# Screening crystals that contain aluminium for a chosen formation energy

Among 13 crystals that contain aluminium, one with a formation energy of -2.78 eV/atom, within 0.09 eV/atom, is sought. Candidates are calculated one at a time with PBEsol in the unnamed plane-wave code.

Earlier calculations supply the following values of mean nearest-neighbour distance:

| candidate | structure | mean nearest-neighbour distance (Å) |
|---|---|---|
| ZrAl | Cmcm | 2.7533 |
| AlWN2 | P3m1 | 1.8937 |
| MnAl3Ni4 | Im-3m | 2.4755 |
| ScAl2BiO6 | I-42m | 1.9647 |
| Sc2AlGa3 | R-3m | 2.7519 |
| ZnAl2SiO6 | P4/mmm | 1.9039 |
| Al2InN3 | P-3m1 | 2.0964 |
| Ti2AlPt | P3m1 | 2.6895 |
| Al2Ga3InAsN5 | P3 | 1.9904 |
| AlGa2In2N5 | I-4m2 | 1.9840 |
| CaAl2Ga2 | P-3m1 | 2.6821 |
| AlBO3 | R-3c | 1.4907 |
| ScAlN2 | P-6m2 | 2.0302 |

Earlier results for crystals that contain aluminium show that those with a larger mean nearest-neighbour distance mostly have a higher formation energy. This guides the choice. The first result, for CaAl2Ga2, is -0.18 eV/atom. The value is too high, so AlBO3 is tried next for its smaller mean nearest-neighbour distance of 1.4907 Å. It gives -2.79 eV/atom. The search therefore ends here with the crystal sought.